Finding the share of Zn replaced by Mg that gives Zn6TeSe3S2 (Pm) a desired lattice parameter c

We want to find the share of Zn replaced by Mg at which Zn6TeSe3S2 (Pm) has a lattice parameter c of 10.1731 Å, to within 0.0200 Å, using r2SCAN calculations in VASP. Calculations are available only at the following settings: 0, 16.7, 50, 83.3 and 100 %.

A first calculation at 16.7 % yields 9.8908 Å. The value is below the target, but a single run does not show the direction, so we try 0 % next and obtain 9.7770 Å. From a linear estimate based on the last two runs, the target should be reached near 58 %. The closest setting we can use is 50 %, and it yields 10.0238 Å. A straight line through the last two runs reaches the target at about 80 %. The nearest available setting is 83.3 %, which gives 10.1815 Å. With that, the target is met within the tolerance, and the search ends.